The target is a minimum direct gap of 1.923 eV for MoS2 (P6_3/mmc), within 0.030 eV. We calculate with LDA in SIESTA to locate the biaxial strain in the (0001) plane that gives it. Runs are available at -1.5, 0, +1.5 and +3 % and at no other setting.

The first run, at 0 %, gives 1.762 eV.

Since the value falls short of the target and one run gives no direction, we add a run at +3 %. It returns 1.440 eV.

From the last two runs, a linear estimate puts the target at about -1.5 %. The run at -1.5 %, the nearest available setting, returns 1.942 eV.

The result lies within the tolerance, which ends the search after three runs.